# Search over share of Pd replaced by Cu for a set lattice parameter a in NiAgAuPd (Cm)

At what share of Pd replaced by Cu does the lattice parameter a of NiAgAuPd (Cm) reach 9.5408 Å, within 0.0010 Å? Calculations with SevenNet-l3i5 in SevenNet answer this. Calculations can be run at 0, 11.11, 16.67 and 25 % and at no other settings.

First run: 9.5293 Å at 0 %. An extreme setting was tried first. The value it gave was too low. Only one direction is left open. With 11.11 %, the value is 9.5410 Å. This lies close enough to the target of 9.5408 Å. The search stops after two runs.